## Finding a target formation energy among crystals of space group Pm-3m

It is to be determined which of 8 crystals of space group Pm-3m reaches a formation energy of -1.2138 eV/atom, with a tolerance of 0.0600 eV/atom. The calculations are run one candidate at a time in SIESTA 5.4.2, with BLYP. Values of mean nearest-neighbour distance, known for each candidate from previous calculations, are summarised in the following table.

```
candidate  mean nearest-neighbour distance (Å)
PdCu3N                                    2.14
ZnCd3N                                    2.52
Cu3RhN                                    2.13
ZnNi3N                                    2.06
Ba3MgO                                    3.07
Sr3MgO                                    2.90
Ca3MgO                                    2.71
Mg3ZnN                                    2.34
```

For crystals of space group Pm-3m, earlier results indicate that the formation energy is mostly lower when the mean nearest-neighbour distance is larger. This trend was applied when selecting candidates.

The search is started with PdCu3N. Its formation energy is found to be 0.0326 eV/atom.

The value lies above the target, and a candidate with a larger mean nearest-neighbour distance is taken: Sr3MgO (2.90 Å), which gives -1.2269 eV/atom.

The target of -1.2138 eV/atom is met by Sr3MgO, with -1.2269 eV/atom. Two runs were needed.